Calculations with PBE in SIESTA 5.4.2 determine the pressure at which the mean nearest-neighbour distance of FeF2 (rutile) comes to 1.98 Å, within 0.01 Å. The available settings are limited to 0, 5, 10 and 15 GPa.

The run at 0 GPa comes first and gives 2.01 Å. So far the value was too high. The next setting, 5 GPa, lies on the side indicated by the fact that pressure usually brings the atoms closer together. Its result was 1.98 Å. This lies within the tolerance of the target, so the search ends.